For Ta (bcc), the question is at which biaxial strain in the plane normal to [001] the volume per atom reaches 17.92 Å³, within 0.02 Å³. Calculations with r2SCAN in the unnamed plane-wave code answer it one run at a time. The calculations can only be carried out at a fixed set of settings, namely -3, -1.5, -1 and 0 %.

The search opens at 0 %, with a result of 18.07 Å³.

With the current result too high, physics offers a clear hint: stretching a crystal usually gives it more volume. Following that hint, the search moves to -1 %, which gives 17.93 Å³. The value now falls within the accepted range around the target, so the search is complete after two runs.